The question is which share of Rb replaced by Cs brings the lattice parameter a of RbAsO2 (Pbcm) to 7.790 Å, with a tolerance of 0.020 Å. It is answered with r2SCAN calculations in VASP. No runs can be made at settings other than 0, 25, 50, 75 and 100 %.

The initial run is at 25 %. It gives 7.532 Å. Since the result is too low and the direction of change is unknown from one point, a run at 75 % is added. It yields 7.709 Å.

From a straight line through the two latest points, the target lies at about 98 %. At 100 %, the nearest setting, the result is 7.776 Å. This run is within the tolerance. No further settings are tried.